The aim of this numerical experiment is to find, among 9 crystals that contain antimony, one whose formation energy is −0.20 eV/atom within 0.01 eV/atom. The formation energy is calculated with SevenNet-0 in SevenNet 0.13.0, one candidate at a time. Already available for every candidate is the mean atomic mass, listed in the following table.

| candidate | structure | mean atomic mass (u) |
|---|---|---|
| Na2TaSbO6 | P2_1/c | 44.5 |
| SbAs | R3m | 98.3 |
| Ga3InSb2P2 | R3m | 78.7 |
| Ga3SbAsP | Imm2 | 72.8 |
| Ni3Sn2Sb2 | C2/m | 93.9 |
| Cd2SbBr | P3m1 | 106.6 |
| Ga2In2SbP3 | Cm | 73.0 |
| OsSb2 | Pnnm | 144.6 |
| Co2SbAs | Cm | 78.6 |

The choice of candidate follows a trend seen in earlier results for crystals that contain antimony: where the mean atomic mass is higher, the formation energy is mostly higher as well. The calculation for Co2SbAs, the first candidate, yields −0.24 eV/atom. The result is below the target, so we continue with Ga3InSb2P2, a candidate with a higher mean atomic mass (78.7 u), and obtain −0.20 eV/atom. With this value inside the tolerance, the crystal sought has been found, and the search ends after two runs.